# Among crystals of the CdI2 type, a crystal with the wanted minimum direct gap

This search covers 9 crystals of the CdI2 type and looks for a minimum direct gap of 1.27 eV within 0.10 eV, using r2SCAN as implemented in VASP 6.6.1 for one candidate after another. Before these calculations, all structures had been relaxed with PBE+D3(BJ). Each candidate's mean atomic mass is known in advance and given below.

| candidate | mean atomic mass (u) |
|---|---|
| ZrS2 | 52 |
| ZrSe2 | 83 |
| HfSe2 | 112 |
| HfO2 | 70 |
| PtO2 | 76 |
| HfS2 | 81 |
| SnS2 | 61 |
| SnSe2 | 92 |
| ZrO2 | 41 |

For crystals of the CdI2 type, earlier results show a minimum direct gap that is mostly smaller where the mean atomic mass is higher. We let this guide which candidate to try. We begin with ZrS2 and obtain 1.72 eV. That is too high, so next we take a crystal with a higher mean atomic mass: SnS2, whose mean atomic mass is 61 u. It gives 2.18 eV. The value for SnS2 moved the wrong way, which shows that the mean atomic mass is not the whole story. We keep going. To bring the value down we choose a higher mean atomic mass: PtO2 has 76 u and gives 2.19 eV. The result for PtO2 moved away from the target, against the rule of thumb, so the mean atomic mass is not all that counts. We carry on with the search. To bring the value down we choose a higher mean atomic mass: SnSe2 has 92 u and gives 1.22 eV. That is close enough to 1.27 eV, and this crystal is the one we were after.